We seek the biaxial strain in the (11-20) plane at which Ti2InC (P6_3/mmc) attains a strain normal to the plane of -0.37 %, within 0.07 %, using PBEsol calculations in VASP 6.6.1. Calculations are, however, available only at -1.5, -0.75, +0.75 and +1.5 %, so the answer must be drawn from these settings alone.

A first calculation at -0.75 % produces 0.34 %.

Because a crystal that is stretched in a plane usually gets thinner across it, a value that is too high indicates which side of the range to explore. The next run, at +1.5 %, yields -0.61 %.

A linear estimate from the last two points places the target near +0.93 %, so the next run is at +0.75 %, the closest setting available. It gives -0.32 %.

With the target met to within the tolerance, nothing further is required.